Aim of this series: the share of Y replaced by Hf giving YB2 (P6/mmm) a lattice parameter c of 3.6834 Å within 0.0200 Å, found from runs with PBEsol in Quantum ESPRESSO. Settings available for the runs: 0, 33.3, 66.7 and 100 %. Nothing in between could be run.

A first calculation at 66.7 % gave 3.5593 Å. Too low. With only one point the direction was not known, so a second run followed at 33.3 %, giving 3.6869 Å. This result was close enough to the target of 3.6834 Å, within the tolerance, and the search was finished.